For HgGeO3 (R32), which biaxial strain in the (0001) plane brings the volume per atom to 11.433 Å³, give or take 0.020 Å³? We find out by running PBEsol in VASP 6.6.1. Only the settings -3, -2, -1 and 0 % can actually be computed here.

Starting at -1 %, we obtain 11.614 Å³. So far the result is too high. We know that stretching a crystal usually gives it more volume. That points us to -2 %, and this run gives 11.484 Å³. Right direction, too small a step. Going on to -3 % gives 11.363 Å³. No setting works here. The settings -3 % and -2 % are neighbours, and the target 11.433 Å³ falls between their results without either being close enough. The best we can do is -2 %, at 11.484 Å³. Interpolating linearly, the target would be hit at about -2.4 %.